The volume per atom of V2CuO6 (P-1) should come to 12.820 Å³, within 0.020 Å³. I searched for the biaxial strain in the (001) plane that does this, using HSE06 in the unnamed plane-wave code. We can only run it at -2.4, -1.6, -0.8 and 0 %.

At 0 %, the result was 13.148 Å³. The value so far is too high. We know that stretching a crystal usually gives it more volume. So I tried -1.6 % next. It gives 12.828 Å³. This lies within the tolerance of the target. The search took two runs.